## Films that contain selenium: which one has the wanted surface energy

We look for a surface energy of 0.33 J/m², within 0.01 J/m², among 10 films that contain selenium. One crystal is calculated at a time. The method is PET-OMat-S+D3(BJ), and the program is UPET. The table below lists the mean nearest-neighbour distance of each candidate. These values come from earlier calculations.

```
candidate,crystal structure,film,mean nearest-neighbour distance (Å)
Zn2CdSeS2(11-20),P3m1,7.9 Å,2.3571
Cd5Te4Se(11-20),R3m,4.5 Å,2.7250
Hg5Te3Se2(100),C2,15.4 Å,2.6580
InCuSe2(110),I-42d,8.3 Å,2.4211
MgCd2Se3(100),I-4m2,10.7 Å,2.5856
AlInSe3(10-10),R32,3.9 Å,2.5015
HgSe(110),zinc blende,6.7 Å,2.6429
Zn3CdSe2S2(11-20),P3m1,6.0 Å,2.3716
SrAlGaSe4(101),P4/nbm,7.2 Å,2.4505
ZnCd2SeS2(100),Imm2,6.1 Å,2.3972
```

For films that contain selenium, earlier data link mean nearest-neighbour distance and surface energy in opposite directions. A larger mean nearest-neighbour distance mostly comes with a lower surface energy. The search follows this link. First, SrAlGaSe4(101) is calculated. It gives 0.73 J/m². The last result is too high. A larger mean nearest-neighbour distance should help, so Cd5Te4Se(11-20) (2.7250 Å) is calculated. It gives 0.32 J/m². The result is within the tolerance of the target. This crystal is the answer, found after two runs.